Screening crystals of three elements by minimum direct gap

One at a time, candidates from 11 crystals of three elements are calculated with PBEsol in SIESTA 5.4.2 until one shows a minimum direct gap of 0.913 eV, within 0.200 eV. The crystal structures had been relaxed beforehand with HSE06. The mean atomic mass of each candidate is already known and is listed below.

| candidate | structure | mean atomic mass (u) |
|---|---|---|
| Ge2Bi2O7 | Fd-3m | 61 |
| MgSiO3 | Cmcm | 20 |
| NbInO4 | P2/c | 45 |
| NbBiO4 | P2/c | 61 |
| BiFeO3 | R3c | 63 |
| Si2N2O | Cmc2_1 | 20 |
| AlWO4 | C2/m | 46 |
| Sr3Al2O6 | I4/mmm | 38 |
| SrSnO3 | Pnma | 51 |
| ScInS2 | P6_3/mmc | 56 |
| GaCuTe2 | I-42d | 97 |

Previous results for crystals of three elements show mean atomic mass and minimum direct gap mostly moving in opposite directions, those with a higher mean atomic mass having a smaller minimum direct gap. This guides the selection.

First, MgSiO3 is calculated. Its minimum direct gap comes out as 5.011 eV.

The result is too high. The next candidate therefore has a higher mean atomic mass: BiFeO3, at 63 u, which gives 0.973 eV.

This crystal meets the target, and the search ends after two runs.